One of 9 crystals of space group I-4 is wanted with a maximum zone-centre phonon frequency without LO shift of 792.2 cm⁻¹, within 20.0 cm⁻¹. Candidates are calculated one at a time with MACE-MPA-0, using MACE.

The table below lists the mean atomic mass of each candidate, which is already known.

| candidate | mean atomic mass (u) |
|---|---|
| LiCdAgSiS4 | 48 |
| In5SbP4 | 82 |
| YScTa2O8 | 52 |
| Ag2GePbSe4 | 101 |
| Cr2InAgO8 | 38 |
| MgZn4S5 | 45 |
| MgZnSn2Sb4 | 102 |
| Al5SbP4 | 38 |
| Ga5SbP4 | 59 |

For crystals of space group I-4, previous calculations show that those with a higher mean atomic mass usually have a lower maximum zone-centre phonon frequency without LO shift, and the search makes use of this trend.

1. First in line is LiCdAgSiS4, with a calculated maximum zone-centre phonon frequency without LO shift of 471.1 cm⁻¹.
2. Being too low, the result points towards a lower mean atomic mass, so Cr2InAgO8 is tried next. Its mean atomic mass is 38 u, and it yields 793.2 cm⁻¹.

This result is close enough to the target of 792.2 cm⁻¹, which makes this crystal the one sought.